# Biaxial strain in the (0001) plane as a means of setting the maximum zone-centre phonon frequency without LO shift of Zr (hcp)

The aim is to determine the biaxial strain in the (0001) plane for which Zr (hcp) attains a maximum zone-centre phonon frequency without LO shift of 173.4 cm⁻¹, within a tolerance of 0.8 cm⁻¹. The calculations are carried out in VASP with PBEsol. Calculations are available only at the following settings: -3.6, -2.4, -1.2 and 0 %.

The search begins at 0 %, where the result is 161.9 cm⁻¹.

At the extreme setting used first, the value was too low. This leaves only the settings on one side to be tried. The run at -2.4 % gives 173.9 cm⁻¹.

This lies within the tolerance around the target of 173.4 cm⁻¹, and the search ends after two runs.

By interpolation between the results, the setting for exactly 173.4 cm⁻¹ is estimated at about -2.30 %.